### Search over biaxial strain in the (110) plane for a target density of K2PtH6 (Fm-3m)

The task was to determine at which biaxial strain in the (110) plane K2PtH6 (Fm-3m) has a density of 3.446 g/cm³ to within 0.008 g/cm³. I answered it with PBE runs in GPAW 26.7.0. The available settings are limited to -1.2, 0, +1.2 and +2.4 %, and I have no runs at any other value.

The first run, at 0 %, gave 3.398 g/cm³. So far the result is too low. It is known that stretching a crystal usually lowers its density. On that basis I continued with −1.2 %, which gave 3.450 g/cm³. The result lies within the tolerance of the target, so no further runs are needed.